# A computational search of crystals that contain fluorine for a specified elastic constant C11

The elastic constant C11 is to be calculated, candidate by candidate, for 8 crystals that contain fluorine until one matches 12.3 GPa within 1.0 GPa. All runs use PBE+D3(BJ) in the unnamed code. The table lists the mean nearest-neighbour distance for every candidate, taken from previous calculations.

```
candidate	mean nearest-neighbour distance (Å)
KYI2F2 (R3m)	2.636
BiF5 (I4/m)	2.020
Au2BrF (I4_1md)	2.191
Sc2Br3F3 (R3)	2.281
PF5 (I4/m)	1.619
AsF5 (I4/m)	1.753
NbF5 (I4/m)	1.901
TaF5 (I4/m)	1.907
```

Among crystals that contain fluorine, previous calculations indicate that those with a larger mean nearest-neighbour distance tend to have a higher elastic constant C11. The search uses this trend.

For BiF5, the first candidate, the elastic constant C11 comes out as 14.5 GPa. The result exceeds the target. We turn to TaF5, whose mean nearest-neighbour distance is smaller at 1.907 Å, and obtain 13.2 GPa. After two runs, TaF5 satisfies the target with a value of 13.2 GPa.